## Searching crystals that contain aluminium for a wanted formation energy

Which of 12 crystals that contain aluminium has a formation energy of -0.45 eV/atom, within 0.03 eV/atom? We calculate the formation energy for one candidate at a time, with PBEsol in VASP.

The table below lists the volume per atom of every candidate, taken from earlier calculations.

```
candidate             volume per atom (Å³)
AlInAg2Se4 (Pm)                       25.9
Ti6AlInC2 (P4/mmm)                    14.5
Al5Sb2As2P (R3m)                      24.8
TiTaAl6 (C2/m)                        15.6
Al3GaIn2N6 (P3m1)                     12.2
CaAl2SnO6 (R-3)                       12.4
YAl3P3N (Cm)                          19.4
Al3B3PN5 (Cm)                         10.3
Al4AsP3 (Amm2)                        21.1
Al2Ga3InAs3N3 (P31m)                  16.9
Mg5ZnAl4N8 (P1)                       11.1
Al3BAs2P2 (Pm)                        19.1
```

In earlier results for crystals that contain aluminium, the formation energy mostly rises with the volume per atom, so a larger volume per atom points to a higher formation energy. This guides our choice. First comes Al3GaIn2N6: -0.78 eV/atom. This lies below the target. A crystal with a larger volume per atom comes next, namely Ti6AlInC2 (14.5 Å³), and the result is -0.64 eV/atom. The last two results give a linear estimate of about 17.6 Å³ for the volume per atom. Of the remaining crystals, Al2Ga3InAs3N3, at 16.9 Å³, is nearest, and it gives -0.33 eV/atom. Draw a straight line through the last two results: it reaches the target at a volume per atom of about 16.0 Å³. Among those left, TiTaAl6 with 15.6 Å³ is nearest. Its result is -0.37 eV/atom. The search ends here without a match. From the results so far and the search rule, the crystal we want should have a volume per atom between 14.5 Å³ and 15.6 Å³, but none of the untried candidates falls in that range. The closest result was that of TiTaAl6, at -0.37 eV/atom.